The aim of this part of the work was to locate the strain along [100] under uniaxial stress for which the volume per atom of NbMoSe4 (Cm) equals 20.710 Å³ within a tolerance of 0.030 Å³. The calculations were carried out with r2SCAN+D3(BJ) in VASP. Since runs are possible only at -1.5, -0.75, 0, +0.75 and +1.5 %, the answer is restricted to these values.

At 0 %, the initial run gives 20.981 Å³.

It is known that stretching a crystal usually gives it more volume. As the current result was too high, this pointed to -1.5 % as the next setting, and the run there gave 20.723 Å³. This is close enough to the target of 20.710 Å³ to fall within the tolerance, which ended the search.